The question here is at which strain along [0001] under uniaxial stress the uniaxial stress of YGa2 (P6/mmm) reaches -1.1 GPa, within 0.1 GPa. We answer it with MACE-MPA-0 calculations in MACE 0.3.16. Runs can be done at -3, -1.5, +1.5 and +3 %, but not at any setting in between or beyond.

The search begins at -1.5 %, with a result of -0.8 GPa. The value we have is too high, and we know that more stretching needs more tensile stress. That points us to -3 %. This run gives -1.3 GPa. Between -3 % and -1.5 %, two neighbouring settings, the result crosses the target of -1.1 GPa, yet neither result is close enough to count. The best we can offer is -3 %, which gives -1.3 GPa. Linear interpolation places the target near -2.4 %.